The aim is the biaxial strain in the (0001) plane giving GaInSb2 (P3m1) a density of 5.604 g/cm³, within 0.010 g/cm³, found by PBE calculations in VASP. The runs are restricted to -3, -2, -1 and 0 %.

A first calculation at 0 % yields 5.343 g/cm³. It is known that stretching a crystal usually lowers its density. As the value obtained so far is too low, -2 % is chosen next and yields 5.513 g/cm³.

A straight line through the last two runs reaches the target at about -3.1 %, and the nearest available setting, -3 %, gives 5.600 g/cm³. As this lies within the tolerance, no further runs are needed. The search took three runs.